The aim is to find the pressure at which the Fermi velocity of SnAs (rock salt) reaches 15.539 ×10⁵ m/s, within 0.030 ×10⁵ m/s. Calculations with PBEsol in Quantum ESPRESSO are used. Only the settings 0, 1, 2, 3 and 4 GPa are accessible to the calculations.

A first run at 0 GPa gives 15.118 ×10⁵ m/s. With the value of the first run too low at the extreme setting, the search can proceed in one direction only. It continues with 1 GPa, giving 15.279 ×10⁵ m/s. By linear estimate from the last two runs, the target lies at about 2.6 GPa. The run at 3 GPa, the nearest setting available, gives 15.532 ×10⁵ m/s. This is within tolerance of the target, 15.539 ×10⁵ m/s, and the search ends after three runs.